This entry searches 8 crystals of space group Cmc2_1 for one with an effective electron mass of 0.28 mₑ, allowing 0.02 mₑ. I calculate candidates in turn with mBJ, using VASP 6.6.1. These calculations start from structures relaxed earlier with r2SCAN.

Earlier calculations already give the minimum direct gap for every candidate. These values are collected in the following table.

| candidate | minimum direct gap (eV) |
|---|---|
| MgCd2Se3 | 2.500 |
| Zn3Te2S | 2.790 |
| In3As2P | 0.928 |
| Li2SnO3 | 3.950 |
| Na2GeO3 | 6.172 |
| Ge3N2O3 | 2.880 |
| MgZnCdO3 | 2.732 |
| Ga3As2P | 1.757 |

Among crystals of space group Cmc2_1, the minimum direct gap and the effective electron mass have mostly risen together in earlier results: where the minimum direct gap is larger, the effective electron mass is usually larger. The search uses this as a guide.

Starting with In3As2P, the effective electron mass is 0.07 mₑ.

The value falls short, so I move to MgCd2Se3, where the minimum direct gap is larger (2.500 eV). It gives 0.22 mₑ.

A straight line through the last two results puts the target at a minimum direct gap of about 3.129 eV. Of those left, Ge3N2O3 comes nearest (2.880 eV). It gives 0.29 mₑ.

This is the crystal that was looked for, so the search ends here.